The task is to find the biaxial strain in the (100) plane at which the strain normal to the plane of Li2TaNbO6 (Amm2) reaches -0.7 %, within 0.1 %. Calculations with PET-OMat-S in UPET 0.3.1 answer this. Calculations are available only at -1.5, -0.75, +0.75 and +1.5 %.

Run 1 is at +0.75 % and gives -0.4 %.

A result that is too high calls for a change of setting. The change is chosen because a crystal that is stretched in a plane usually gets thinner across it. +1.5 % is taken next. It yields -0.7 %. This value is close enough to the target. The search is complete.